**Screening crystals of space group P-6m2 that contain ruthenium for a chosen basal-plane Drude plasma energy**

Which of 13 crystals of space group P-6m2 that contain ruthenium has a basal-plane Drude plasma energy of 7.674 eV, within 0.070 eV? To answer this, the basal-plane Drude plasma energy was calculated one candidate at a time using PBEsol in VASP 6.6.1.

The following table summarises the volume per atom of each candidate as known from earlier calculations.

\begin{tabular}{lr}
\hline
candidate & volume per atom (Å³) \\
\hline
CuRu5 & 13.15 \\
AlRu5 & 13.41 \\
CoRu2Mo & 13.18 \\
NiPtRu2 & 13.16 \\
CoIrRu2 & 12.85 \\
IrRu3 & 13.51 \\
PtRu3 & 13.76 \\
RuOs & 13.63 \\
RhRu5 & 13.35 \\
CoRu & 12.04 \\
CuRu3 & 13.05 \\
CoNiRu2 & 11.94 \\
Ru5Mo & 13.65 \\
\hline
\end{tabular}

Previous results for crystals of space group P-6m2 that contain ruthenium reveal a tendency for a larger volume per atom to accompany a higher basal-plane Drude plasma energy, and the candidates were chosen with this in mind.

The search begins with Ru5Mo, for which the calculation gives 7.498 eV. The value is below the target, so the search moves to a candidate with a larger volume per atom. This is PtRu3, whose volume per atom is 13.76 Å³, and it gives 7.635 eV. This value is sufficiently close to the target, so this crystal is the one the search was aiming for.